### Choosing the biaxial strain in the (110) plane that gives LiAg (CsCl type) a wanted Drude plasma energy

The task is to find the biaxial strain in the (110) plane that gives LiAg (CsCl type) a Drude plasma energy of 7.735 eV. The result may differ from the target by 0.008 eV. Each run uses PBEsol in VASP 6.6.1. We can run calculations at the following settings only: -1, 0, +1 and +2 %.

The first setting tried is 0 %. The calculation gives 7.712 eV. This value is too low. One run does not show which way to go. A second run is therefore made at +1 %. It gives 7.638 eV. The value moved away from the target. We therefore try -1 %, in the opposite direction. This gives 7.740 eV. This value is close enough to 7.735 eV. The search ends after three runs. An interpolation between the runs puts exactly 7.735 eV at about -0.82 %.

The table below lists all runs described above, in the order in which they were made.

| strain (%) | Drude plasma energy (eV) |
|---|---|
| 0 | 7.712 |
| 1 | 7.638 |
| -1 | 7.740 |